Using r2SCAN in VASP, the volume per atom of 12 crystals that contain tin is calculated one candidate at a time until one lies within 0.60 Å³ of 21.70 Å³.

The table below gives the known mean atomic mass of every candidate.

```
candidate      structure  mean atomic mass (u)
Ge4SnPb4C            R3m                125.00
InPtSn      half-Heusler                142.87
HfGeSn2P4             Cm                 76.55
HfPt2SnS8           C2/m                 78.65
MgZnSn2O4           Cmmm                 48.89
AuSn8Sb             C222                126.84
AgAuSn8             P2/c                125.45
MgSn2PbTe4          Cmmm                122.42
Cu3Ag3Sn2             Pm                 93.96
Sr2ZrSnO6         P4/mmm                 48.12
ZrSi2SnO8           Pmmm                 32.84
Si5Sn3              Pmm2                 62.07
```

For crystals that contain tin, earlier results indicate that the volume per atom is mostly larger where the mean atomic mass is higher. The choice of candidates follows this. The first candidate is AuSn8Sb, with a volume per atom of 27.58 Å³. The value is too high, so we turn to HfPt2SnS8, whose mean atomic mass is lower at 78.65 u. Its result is 21.73 Å³. This result lies within the tolerance, so this crystal is the one looked for.